Using UPET with PET-OMat-S, we locate the biaxial strain in the (001) plane at which FeCoSiGe (P2_1) reaches a density of 7.511 g/cm³ to within 0.009 g/cm³. The available settings are limited to 0, +0.5, +1 and +1.5 %.

A first run at 0 % gives a value of 7.626 g/cm³. The current value is too high. Since stretching a crystal usually lowers its density, the next run uses +0.5 % and gives 7.583 g/cm³. A straight line through the last two runs reaches the target at about +1.34 %. The nearest available setting is +1.5 %, which gives 7.495 g/cm³. Between +0.5 % and +1.5 %, where the target lies, we try +1 % and obtain 7.540 g/cm³. Between +1 % and +1.5 %, two adjacent settings, the result passes the target of 7.511 g/cm³, but neither run lands within the tolerance. We report +1.5 % as the closest, with 7.495 g/cm³. Linear interpolation places the target at about +1.32 %.